### Mean nearest-neighbour distance of SiC (R-3m) as a function of thickness of a film with (11-20) faces, and where it meets the target

The task was to find, by calculation with r2SCAN in the unnamed code, the thickness of a film with (11-20) faces at which SiC (R-3m) has a mean nearest-neighbour distance of 1.7149 Å within 0.0040 Å. I should say that runs are possible at 4.6, 7.7, 10.8 and 13.9 Å and at nothing in between.

The first run, at 10.8 Å, gave 1.7050 Å.

That is too low, and from one run alone it isn't clear which way to go, so the second run was at 13.9 Å. It gave 1.7168 Å.

This result is close enough to 1.7149 Å, so no further runs are needed. The search took two runs in total.